This entry records the search for the pressure at which the mean nearest-neighbour distance of BeTe (NiAs type) reaches 2.55 Å, within 0.01 Å. Each run is an SCAN calculation performed in VASP 6.6.1. Calculations are available only at the following settings: 0, 5, 10 and 20 GPa.

The search begins at 0 GPa, where the result is 2.67 Å. So far the result is too high. It is known that pressure usually brings the atoms closer together. The search therefore moves to 5 GPa, which yields 2.62 Å.

The straight line defined by the last two runs meets the target at approximately 12.0 GPa. The next run is therefore made at 10 GPa, the nearest available setting, giving 2.57 Å. Although the last step brought the value closer to the target, it was insufficient, and a run at 20 GPa, further along, follows. It yields 2.51 Å. Although the target of 2.55 Å lies between the results for 10 GPa and 20 GPa, two adjacent settings, neither result is within the tolerance, and no further setting remains. Of the two, 10 GPa is closer, with 2.57 Å. A linear estimate places the target at about 13.3 GPa.

The table that follows gathers all of the runs described above, in their original order.

```
pressure (GPa)	mean nearest-neighbour distance (Å)
0	2.67
5	2.62
10	2.57
20	2.51
```